### Search among crystals of space group P1 for a target density

Which of 12 crystals of space group P1 has a density of 3.3 g/cm³, within 0.1 g/cm³? I calculated the density with r2SCAN in the unnamed code, one candidate at a time. The table below gives the known mean atomic mass of every candidate.

| candidate | mean atomic mass (u) |
|---|---|
| Al5Ga2InSb4As4 | 73.5 |
| AlGa5Sb2As4 | 76.6 |
| Co2Ni2SiGe3 | 60.2 |
| In2Se2S | 83.9 |
| Si14Ge4SnC | 40.7 |
| InAgTeSe | 107.3 |
| TiSiSnO6 | 32.3 |
| Hf3Si4GeO16 | 40.7 |
| Al4Ga2SbAs3P2 | 54.7 |
| Zn3Cd8HgSe10S2 | 89.6 |
| Zn2HgTe3 | 119.0 |
| AlGaCu2SeS3 | 49.9 |

For crystals of space group P1, earlier results indicate that a higher mean atomic mass mostly goes with a higher density, and I chose the candidates with this in mind.

A first run for Zn2HgTe3 gives 7.1 g/cm³. Since the result is too high, the next candidate has a lower mean atomic mass. I chose AlGaCu2SeS3 (49.9 u), which gives 4.3 g/cm³. That is too high, so I turned next to a crystal with a lower mean atomic mass: Si14Ge4SnC, whose mean atomic mass is 40.7 u. It gives 3.4 g/cm³. This is the crystal sought, with a value that matches 3.3 g/cm³ within the tolerance.